Finding the pressure that gives SnTeO4 (Cmmm) a target minimum direct gap

The question addressed here is what pressure gives SnTeO4 (Cmmm) a minimum direct gap of 1.90 eV, to within 0.01 eV. Each step is a calculation with LDA, carried out in GPAW 26.7.0. The crystal structures had been relaxed beforehand with PBEsol, not with the method used for these calculations. The available settings are limited to 0, 5, 10 and 15 GPa.

The first run, at 0 GPa, gives 1.76 eV. An undershoot at the very first run, which used the outermost setting, leaves a single direction open. Moving one step in that direction, to 5 GPa, gives 1.83 eV. Drawing a straight line through the last two results puts the target near 10.0 GPa. At 10 GPa, the nearest setting available, the value is 1.90 eV. The value is accepted, being within the tolerance, and the search ends.